We are looking for a crystal among 8 films that contain gold whose density of states near the Fermi level is 0.48 states/eV per atom, to within 0.01 states/eV per atom. Each candidate is calculated with r2SCAN in GPAW, one after the other. The table below lists the mean nearest-neighbour distance of each candidate, taken from earlier calculations.

```
candidate       crystal structure                     film  mean nearest-neighbour distance (Å)
AgAu2(0001)             CdI2 type                   21.1 Å                                2.904
Al2Au(111)           antifluorite                   10.4 Å                                2.571
Ag3Au2(0001)                    –  12 Å, Ag at the surface                                2.879
AgAu2Pd2(0001)                  –  12 Å, Pd at the surface                                2.843
Cu2AgAu2(0001)                  –  12 Å, Cu at the surface                                2.704
Ga2Au(111)           antifluorite                   10.5 Å                                2.640
Li2AgAu2(0001)                  –  12 Å, Li at the surface                                2.664
Ag5Au4(100)                I4/mmm                    8.6 Å                                2.842
```

Earlier results for films that contain gold show that those with a larger mean nearest-neighbour distance mostly have a lower density of states near the Fermi level. We use this to guide the choice of candidates.

For the first candidate, Ga2Au(111), the result is 0.42 states/eV per atom. The target lies higher, so we went to a crystal with a smaller mean nearest-neighbour distance: Al2Au(111), at 2.571 Å, which gives 0.48 states/eV per atom. This is within the tolerance, so this crystal is the one sought.